**A search over crystals of three elements for a chosen value of band gap**

Our task is to find, among 13 crystals of three elements, a crystal whose band gap is 1.19 eV, within 0.10 eV. Each candidate is calculated in turn with HSE06, using the unnamed code.

Before any calculation, we already know the mean atomic mass of each candidate, as listed below.

```
candidate,structure,mean atomic mass (u)
Bi2SeO2,I4/mmm,105.79
CdHgS2,R3m,94.28
SiPbO3,cubic perovskite,56.66
AlInIr6,P4/mmm,161.89
ZrTiO4,Pmmm,33.85
TiPbSe3,P4mm,98.40
SnPb3Te4,Pm-3m,156.34
ScAl3C3,P6_3/mmc,23.13
Ga4Bi3Sb,P-43m,128.45
NbNi2Si2,I4/mmm,53.29
TiPbS3,P4mm,70.25
Lu4Se3S,Pm-3m,121.11
Y3InN,Pm-3m,79.11
```

Earlier results for crystals of three elements show that those with a higher mean atomic mass mostly have a smaller band gap. We use this to guide the choice.

1. The search opens with SiPbO3. Its band gap is 2.84 eV.
2. The result is above the target. We therefore try Lu4Se3S, with a higher mean atomic mass of 121.11 u, and obtain 0.00 eV.
3. A straight line through the last two results puts the target at a mean atomic mass of about 94.10 u. Among the crystals left, CdHgS2 comes nearest, with 94.28 u, and it gives 1.08 eV.
4. Since we are below the target, we choose a crystal with a lower mean atomic mass. Y3InN, at 79.11 u, gives 0.00 eV.
5. The value for Y3InN lies further from the target, which the rule of thumb did not predict. So the mean atomic mass is not all that matters, and we go on. Since we are below the target, we choose a crystal with a lower mean atomic mass. TiPbS3, at 70.25 u, gives 1.15 eV.

This crystal meets the requirement, which completes the search.